Calculations with r2SCAN+D3(BJ) in the unnamed plane-wave code are used, one candidate at a time, to find which of 9 films that contain arsenic reaches an ionisation energy of 5.30 eV, allowing 0.03 eV. For each candidate the mean nearest-neighbour distance is already known from earlier calculations, and these values are collected in the following table.

```
candidate	crystal structure	film	mean nearest-neighbour distance (Å)
GaInAsP(11-20)	R3m	12.4 Å	2.41
Al2GaAsP2(010)	Imm2	9.8 Å	2.35
AlInBiAs(11-20)	R3m	20.1 Å	2.56
Si6As2N4O3(010)	–	8 Å, As at the surface	1.71
Al2InAsN2(11-20)	P3m1	3.5 Å	1.93
In5AsP3N(010)	Imm2	6.1 Å	2.43
In6SbAs2P3(10-10)	P31m	19.5 Å	2.58
Zn2GeSnAs4(100)	I-4	8.6 Å	2.44
AlGaInAs3(010)	Imm2	4.2 Å	2.43
```

For films that contain arsenic, earlier calculations indicate that where the mean nearest-neighbour distance is larger, the ionisation energy is mostly lower. This trend steers the search.

The calculation for In5AsP3N(010), the first candidate, yields an ionisation energy of 4.90 eV.

The value is too low, which points to a smaller mean nearest-neighbour distance. The next choice, Al2InAsN2(11-20) at 1.93 Å, yields 5.74 eV.

To bring the result down, a crystal with a larger mean nearest-neighbour distance is needed, and Al2GaAsP2(010), with a mean nearest-neighbour distance of 2.35 Å, gives 5.64 eV.

Since the result lies above the target, the next candidate should have a larger mean nearest-neighbour distance. The crystal GaInAsP(11-20), with 2.41 Å, gives 5.30 eV.

This meets the target of 5.30 eV within the tolerance, so this crystal is the match, after four runs.